Which of 11 crystals of space group P3m1 has an elastic constant C33 of 124 GPa, within 5 GPa? The elastic constant C33 is calculated for one candidate at a time with PET-MAD-S 1.6+D3(BJ) in UPET.

For each candidate, the volume per atom has already been calculated. These values are as follows.

```
candidate   volume per atom (Å³)
YGaP2                       25.3
Zr3TiSe4S4                  23.1
Cd4Hg2TeS5                  26.6
Zn3BeS4                     18.0
Al4Te2SeS                   27.0
Ca2BrCl3                    28.6
In4Te2SeS                   31.4
AlGaInP3                    21.8
GaIn3TeSe3                  29.4
Ga4Te2SeS                   26.5
Zn2CdHgS4                   22.2
```

Previous calculations on crystals of space group P3m1 show that a lower elastic constant C33 is mostly found together with a larger volume per atom. The next candidate is chosen with this in mind. The search starts with In4Te2SeS, and the result is 39 GPa. The last value being too low, Ga4Te2SeS follows, with a smaller volume per atom of 26.5 Å³. It returns 37 GPa. Against expectation, Ga4Te2SeS gives a value further from the target. Volume per atom evidently does not decide the outcome alone, and the search proceeds. Since the value falls short of the target, the next candidate has a smaller volume per atom. This is AlGaInP3 (21.8 Å³), which yields 158 GPa. From the last two results, a straight line indicates a volume per atom of roughly 23.1 Å³. Zr3TiSe4S4, whose volume per atom of 23.1 Å³ is nearest among those left, gives 40 GPa. A straight line through the last two results puts the target at a volume per atom of about 22.2 Å³. Of the remaining candidates, Zn2CdHgS4 comes closest (22.2 Å³), and it gives 125 GPa. This candidate satisfies the target within the tolerance, which completes the search after five runs.